Identifying a crystal with the target effective hole mass among crystals of space group C2/m

The aim is to find, among 12 crystals of space group C2/m, a crystal whose effective hole mass is within 0.040 mₑ of 1.114 mₑ. Each candidate is calculated in turn with PBEsol in VASP.

The band gap of each candidate, known from earlier calculations, is listed below.

```
candidate,band gap (eV)
NaCrO2,1.44
TiGe3O8,1.67
Sc6InN7,0.43
Ba2LaAg5S6,1.21
ScAl4InN6,2.40
Y2Sc3InN6,0.50
HfSiGe4N8,0.98
KHgSe,0.65
Sc4GaInN6,0.95
Ca3Nb4Pb3S16,1.34
SiGeSn2O8,1.41
La2YAu3O6,2.46
```

Earlier results for crystals of space group C2/m show that those with a larger band gap mostly have a larger effective hole mass, which guides the choice. We start with Ba2LaAg5S6, whose effective hole mass comes out as 0.729 mₑ. Being too low, the result calls for a larger band gap. TiGe3O8, with 1.67 eV, gives 1.437 mₑ. A straight line through the last two results puts the target at a band gap of about 1.46 eV. Of those left, NaCrO2 (1.44 eV) comes nearest and gives 2.313 mₑ. Against the rule of thumb, NaCrO2 moved the result away from the target. The band gap is evidently not the only factor, and the search goes on. Being too high, the result calls for a smaller band gap. Ca3Nb4Pb3S16, with 1.34 eV, gives 1.095 mₑ. It is thus the crystal sought, identified after four runs.